Task: which of 11 crystals that contain hydrogen has a density of 4.8 g/cm³, within 0.1 g/cm³? We calculate the density with PBEsol in VASP 6.6.1, one candidate at a time.

We already know the mean atomic mass of all candidates. The table gives it.

```
candidate  structure  mean atomic mass (u)
SrHCl         P4/nmm                  41.4
Sr8Sb4H2O     I4/mmm                  80.4
Rb3CrH6       I4/mmm                  31.4
Cs4HF3         Pm-3m                  73.7
NaMgHBr2        P2/m                  41.6
NaCuH2S2          C2                  25.4
AlGaH6          Imma                  12.8
KH2Br2ClO         Pc                  36.1
K2NaAlH6       Fm-3m                  13.4
HgSnH2O4      Pmc2_1                  48.2
Cs2PtH6        Fm-3m                  51.9
```

For crystals that contain hydrogen, earlier results show that a higher mean atomic mass mostly goes with a higher density. We use this to pick the next candidate.

1. First we calculate AlGaH6. Its density is 1.8 g/cm³.
2. The result is too low, so we go to a higher mean atomic mass. The next candidate is Cs2PtH6 (mean atomic mass 51.9 u). We get 4.5 g/cm³.
3. The value is below the target. So the next crystal should have a higher mean atomic mass. Cs4HF3 has 73.7 u, and it gives 4.5 g/cm³.
4. Too low. We move to a higher mean atomic mass and choose Sr8Sb4H2O, whose mean atomic mass is 80.4 u. The result is 4.8 g/cm³.

This is the crystal we were looking for.